Exercise: which of 8 crystals of space group Pmma has a band gap of 0.90 eV, within 0.05 eV? The band gap is calculated one candidate at a time with PBE in SIESTA. The geometries used here come from an earlier relaxation with r2SCAN.

The table lists the known mean atomic mass of every candidate.

\begin{tabular}{lr}
\hline
candidate & mean atomic mass (u) \\
\hline
HfTiO4 & 48.4 \\
LuHfNO2 & 79.9 \\
HfSnS4 & 70.9 \\
NbWAsC & 90.9 \\
YHfNO2 & 62.7 \\
NbWPC & 79.9 \\
NbWCN & 75.7 \\
LaHfNO2 & 72.7 \\
\hline
\end{tabular}

Among crystals of space group Pmma, a higher mean atomic mass mostly goes with a smaller band gap, according to earlier results. The search uses this rule.

For HfSnS4, the first candidate, the calculation gives 0.25 eV. The result is below target, so a lower mean atomic mass is called for. YHfNO2 has 62.7 u and comes out at 0.88 eV. The condition is satisfied, and the search is complete after two runs.